## Looking through crystals that contain vanadium for the right mean nearest-neighbour distance

We have 13 crystals that contain vanadium and want one whose mean nearest-neighbour distance is 1.93 Å, give or take 0.04 Å. The mean nearest-neighbour distance is calculated with the unnamed plane-wave code at the r2SCAN level, one crystal at a time.

Before we start, here is the mean atomic mass of each candidate, which is known in advance.

```json
[
  {"candidate": "NbV2WSi4 (Pmm2)", "mean atomic mass (u)": 61.4},
  {"candidate": "VH2 (fluorite)", "mean atomic mass (u)": 17.7},
  {"candidate": "Ti2V (Cmcm)", "mean atomic mass (u)": 48.9},
  {"candidate": "VPdPt (Pmmm)", "mean atomic mass (u)": 117.5},
  {"candidate": "VMoGe4 (Cmmm)", "mean atomic mass (u)": 72.9},
  {"candidate": "TaVO5 (I4mm)", "mean atomic mass (u)": 44.6},
  {"candidate": "Hf2V2WMo (C2/m)", "mean atomic mass (u)": 123.1},
  {"candidate": "VMo7 (P4/mmm)", "mean atomic mass (u)": 90.3},
  {"candidate": "VO2 (P4_2/mnm)", "mean atomic mass (u)": 27.6},
  {"candidate": "Hf2VCN2 (P3m1)", "mean atomic mass (u)": 74.7},
  {"candidate": "VO2 (C2/m)", "mean atomic mass (u)": 27.6},
  {"candidate": "NbVMo2 (P4/mmm)", "mean atomic mass (u)": 83.9},
  {"candidate": "Sr2VO4 (I4/mmm)", "mean atomic mass (u)": 41.5}
]
```

Among crystals that contain vanadium, a higher mean atomic mass has mostly gone with a larger mean nearest-neighbour distance in earlier results, and this helps us decide what to try next.

The search starts with VMoGe4, for which we obtain 2.65 Å.

That is too high, so we pick a crystal with a lower mean atomic mass: VH2, whose mean atomic mass is 17.7 u. It gives 1.81 Å.

Too low. Following the rule of thumb, we move to a higher mean atomic mass and try VO2 (P4_2/mnm) (27.6 u), which gives 1.91 Å.

That is close enough to the target of 1.93 Å, so the search ends with this crystal.